The aim is to find the strain along [0001] under uniaxial stress at which ThSi (P6_3/mmc) has a uniaxial stress of −6.464 GPa, to within 0.600 GPa. Calculations use PET-OMat-S in UPET. The available settings are -3, -1.5, +1.5 and +3 %. No other settings can be run.

First run: +1.5 %, giving 2.636 GPa. The current result is too high. It is known that more stretching needs more tensile stress. This points to −1.5 %, which gives −2.952 GPa. From a straight line through the last two points, the target lies at about −3.4 %. The run at −3 % gives −6.580 GPa. This is within the tolerance, so the search ends.